**Screening crystals of two elements by elastic constant C44**

Target: an elastic constant C44 of 60.95 GPa, tolerance 4.00 GPa, among 12 crystals of two elements. The calculations use AM05 in SIESTA and treat one candidate at a time.

The table lists the volume per atom of every candidate, taken from earlier calculations.

<table>
<tr><th>candidate</th><th>structure</th><th>volume per atom (Å³)</th></tr>
<tr><td>InAs</td><td>zinc blende</td><td>28.94</td></tr>
<tr><td>AlN</td><td>wurtzite</td><td>10.50</td></tr>
<tr><td>InP</td><td>wurtzite</td><td>25.94</td></tr>
<tr><td>CsI</td><td>CsCl type</td><td>48.18</td></tr>
<tr><td>NaCd</td><td>CsCl type</td><td>24.95</td></tr>
<tr><td>As2O3</td><td>P-3m1</td><td>11.73</td></tr>
<tr><td>PtSb</td><td>NiAs type</td><td>20.88</td></tr>
<tr><td>NaSn3</td><td>Cu3Au type</td><td>26.04</td></tr>
<tr><td>HfO2</td><td>rutile</td><td>12.40</td></tr>
<tr><td>MgAg</td><td>CsCl type</td><td>17.90</td></tr>
<tr><td>NbN</td><td>WC type</td><td>10.68</td></tr>
<tr><td>NaIn2</td><td>P6/mmm</td><td>25.91</td></tr>
</table>

For crystals of two elements, earlier results link a larger volume per atom to a lower elastic constant C44 in most cases. The search uses this to pick candidates. The first calculation treats NaCd and yields 21.37 GPa. That is too low, so the next candidate has a smaller volume per atom: MgAg, at 17.90 Å³. It gives 60.68 GPa. This crystal meets the target of 60.95 GPa. The search ends after two runs.